Using PBEsol in VASP, we look for the pressure that brings the minimum optical phonon frequency of CsInO2 (P6_3/mmc) to 53.5 cm⁻¹, within 0.8 cm⁻¹. We're limited here, because the only settings available for a run are 0, 4, 8 and 16 GPa.

Beginning at 16 GPa, the result is 61.4 cm⁻¹. The first run lay at the limit of the available settings, and its value is too high. Of the settings left, 8 GPa is taken next. The result is 53.3 cm⁻¹. At 8 GPa the result is 53.3 cm⁻¹, close enough to 53.5 cm⁻¹, and the search ends after two runs. Interpolated between the runs, the setting for exactly 53.5 cm⁻¹ would be about 8.20 GPa.